**A target mean nearest-neighbour distance among crystals of space group P6_3mc**

This section searches 14 crystals of space group P6_3mc for a mean nearest-neighbour distance of 2.43 Å, with a tolerance of 0.04 Å. Each candidate is calculated in turn with HSE06 using VASP.

The following table gives the known mean atomic mass of every candidate.

| candidate | mean atomic mass (u) |
|---|---|
| TiSiO4 | 23 |
| SiSn | 73 |
| CdS | 72 |
| CaInAsO | 61 |
| Ga4SbAs3 | 78 |
| CaGaAsO | 50 |
| MgS | 28 |
| CaAlAsO | 39 |
| CuCSN | 30 |
| SnSiO4 | 35 |
| GeC | 42 |
| ZnS | 49 |
| Ga4SbP3 | 62 |
| SiC | 20 |

Earlier results for crystals of space group P6_3mc show that those with a higher mean atomic mass mostly have a larger mean nearest-neighbour distance. This guides the choice of candidates.

For SiC, the first candidate, the calculation gives 1.88 Å. The result lies below the target. The search therefore moves to ZnS, whose mean atomic mass is higher at 49 u, and obtains 2.35 Å. The last two results, joined by a straight line, point to a mean atomic mass of about 54 u. CaGaAsO, with 50 u, is the closest remaining candidate and gives 2.13 Å. The calculation for CaGaAsO did not bring the result closer to the target, which shows that factors other than the mean atomic mass play a part. The search goes on. Because the result is too low, Ga4SbP3 is calculated next. Its mean atomic mass of 62 u is higher, and it yields 2.40 Å. The crystal therefore meets the requirement, and no further candidate is examined.